The aim is to identify, among 13 crystals with the rock-salt structure, a crystal whose linear thermal expansion coefficient at 300 K is 12.93 ×10⁻⁶/K to within 1.00 ×10⁻⁶/K. Candidates are calculated one after another with PBEsol using VASP. Each candidate's Debye temperature has already been calculated. The values are given in the table below.

```
candidate  elastic Debye temperature (K)
LiI                                209.1
LiBr                               279.4
MgTe                               290.6
KI                                 131.0
SrSe                               267.1
SrS                                336.5
AlN                               1207.8
SrO                                441.4
TiC                                943.3
LiF                                735.4
BaTe                               175.5
LiCl                               431.8
SrTe                               209.7
```

For crystals with the rock-salt structure, earlier results indicate that Debye temperature and linear thermal expansion coefficient at 300 K mostly move in opposite directions. Candidates with a higher Debye temperature are therefore expected to have a smaller linear thermal expansion coefficient at 300 K.

For MgTe, the first crystal calculated, the linear thermal expansion coefficient at 300 K is 18.61 ×10⁻⁶/K. As the result exceeds the target, the next candidate should have a higher Debye temperature. SrO, with 441.4 K, yields 12.82 ×10⁻⁶/K. With this result the target of 12.93 ×10⁻⁶/K is met within the tolerance, and this crystal is therefore the answer.